For 11 crystals of three elements, a band gap of 5.09 eV is sought, within 0.10 eV. One candidate at a time is calculated, using PBEsol in the unnamed plane-wave code. Earlier work provides mean nearest-neighbour distance for each candidate, as listed in the following table.

\begin{tabular}{lrr}
\hline
candidate & structure & mean nearest-neighbour distance (Å) \\
\hline
LaPd2Pt3 & Cmmm & 2.742 \\
Ta2NbTe6 & C2/m & 2.729 \\
ZnSiP2 & P-4m2 & 2.289 \\
TaVO5 & Cm & 1.784 \\
K2SeS2 & Cmc2\_1 & 2.633 \\
MgCO3 & R-3c & 1.451 \\
La2SeO2 & P-3m1 & 2.531 \\
Zn6SeS5 & P-4m2 & 2.332 \\
TiHgPt2 & Heusler & 2.764 \\
ZrHf3S8 & Amm2 & 2.518 \\
Ta3NbO10 & Amm2 & 1.866 \\
\hline
\end{tabular}

Among crystals of three elements, a larger mean nearest-neighbour distance has mostly been found together with a smaller band gap. The choice of candidates is guided by this.

A first calculation is made for Ta3NbO10. It gives 2.71 eV. This is too low. So a crystal with a smaller mean nearest-neighbour distance is taken next: MgCO3, with 1.451 Å. It gives 5.02 eV. This crystal is accordingly the one looked for, and no further crystals are examined.